# Setting the mean nearest-neighbour distance of Co3Ni2Ru (P3m1) by thickness of a film with (11-20) faces

Target: a mean nearest-neighbour distance of 2.3758 Å ± 0.0004 Å for Co3Ni2Ru (P3m1). Setting varied: thickness of a film with (11-20) faces. Method: PBEsol in the unnamed code. Runs are available only at 3.8, 5.1, 6.3 and 7.6 Å.

We begin at 7.6 Å and obtain 2.3808 Å. A run at one limit of the range gave a value that is too high. The search can only move inward from there. Next comes 6.3 Å, with a result of 2.3771 Å.

The step helped but did not suffice. At 5.1 Å, further along, the result is 2.3760 Å. The result matches the target of 2.3758 Å within the tolerance, so the search stops after three runs.